The question is which biaxial strain in the (0001) plane brings the mean nearest-neighbour distance of MgZn2O3 (P3m1) to 1.9730 Å, within 0.0008 Å. Calculations with PBE+D3(BJ) in GPAW answer it. The available settings are -0.75, 0, +0.75 and +1.5 %. No others can be run.

Starting at +0.75 % yields 1.9838 Å.

So far the result is too high. Since stretching a crystal usually moves its atoms apart, the next setting is -0.75 %. It gave 1.9731 Å.

This is within the tolerance. The search ends.